This entry records the search for the biaxial strain in the (001) plane at which the minimum direct gap of AlIn7AsP7 (Pm) reaches 0.959 eV, within 0.004 eV. Each run is an r2SCAN calculation performed in GPAW. Calculations are available only at the following settings: 0, +0.5, +1 and +1.5 %.

The first run, at 0 %, gives 1.049 eV. At the extreme setting used first, the value was too high. This leaves only the settings on one side to be tried. The run at +1 % gives 1.002 eV. A straight line through the last two runs reaches the target at about +1.91 %. The nearest available setting is +1.5 %, which gives 0.959 eV. This value meets the target of 0.959 eV within the tolerance, which concludes the search.